## Searching among crystals of space group F-43m for a wanted density

Which of 12 crystals of space group F-43m has a density of 7.16 g/cm³, within 0.30 g/cm³? To find out, the density is calculated for one candidate at a time with PET-OMat-S in UPET. We already have the mean atomic mass for all candidates, and it is listed below.

```
candidate,mean atomic mass (u)
ZrVMnOs,96.8
LiCdAuSn,108.8
Mg2AuGe,79.6
LiAlCuAu,73.6
SnSiO4,35.1
TaMnAlCo,80.5
LaYAl4,56.0
LaScCrGa6,72.7
AlNiRuW,92.6
CeCdNi4,81.2
Mg2CuGe,46.2
MgCdCo4O8,35.7
```

For crystals of space group F-43m, earlier results suggest that the mean atomic mass and the density tend to rise together: a higher mean atomic mass mostly comes with a higher density. This guides the choice of candidates.

We start with AlNiRuW, for which the calculation gives 11.31 g/cm³. Being above the target, the result points toward a lower mean atomic mass, so we calculate LaYAl4 (56.0 u) and find 4.32 g/cm³. Drawing a straight line through the two latest results, we expect the target near a mean atomic mass of 70.9 u. The closest remaining candidate is LaScCrGa6 (72.7 u), which yields 6.35 g/cm³. A straight line through the last two results puts the target at a mean atomic mass of about 79.4 u. Of the candidates left, Mg2AuGe comes nearest, at 79.6 u, and it gives 6.97 g/cm³. With that, the search is over, since this crystal matches the target within the tolerance after four runs.